At what biaxial strain in the (001) plane does the density of LaTiAlPbO6 (P4_2/mmc) reach 7.52 g/cm³, to within 0.01 g/cm³? We answer this with calculations using r2SCAN in VASP. Only the settings -3, -2, -1 and 0 % are open to calculation, so the search proceeds over this list alone.

Our first run is made at 0 %, and it gives 7.44 g/cm³. At this stage the value is too low. It is known that stretching a crystal usually lowers its density, and so the setting −1 % should bring the value closer to the target. The run gives 7.52 g/cm³. At −1 % we obtain 7.52 g/cm³, within the tolerance of the target, and the search is complete after two runs.